Which of 14 crystals of space group R3m has an estimated Vickers hardness of 7.61 GPa, within 0.20 GPa? We calculate the estimated Vickers hardness one candidate at a time with r2SCAN in VASP. The candidates and their bulk modulus, as found in earlier calculations, are these:

```
candidate   bulk modulus (GPa)
In2AsP                      63
InBAsP                      84
GaInAs2                     62
GaInP2                      76
Al3GaSbAs3                  69
B2SbAs                     119
InAlSb2                     49
Si6GeSn                     84
GaInSb2                     47
Ga2In5As7                   60
GaAlAs2                     74
Ga2In5Sb7                   45
AlGa3SbAs3                  67
Al3GaSb3As                  59
```

Earlier results for crystals of space group R3m show that those with a higher bulk modulus mostly have a higher estimated Vickers hardness. We use this to guide the choice.

First up is AlGa3SbAs3, which gives 6.42 GPa. That's too low, so next is a crystal with a higher bulk modulus: GaAlAs2, at 74 GPa. It gives 6.93 GPa. The result is below the target, which points to a crystal with a higher bulk modulus. For GaInP2, with a bulk modulus of 76 GPa, the value obtained is 6.49 GPa. The rule of thumb fails for GaInP2, whose result moved away from the target. The bulk modulus alone does not settle it, so we keep going. Because the result is too low, InBAsP is calculated next. Its bulk modulus of 84 GPa is higher, and it yields 7.58 GPa. This crystal meets the target, and the search ends after four runs.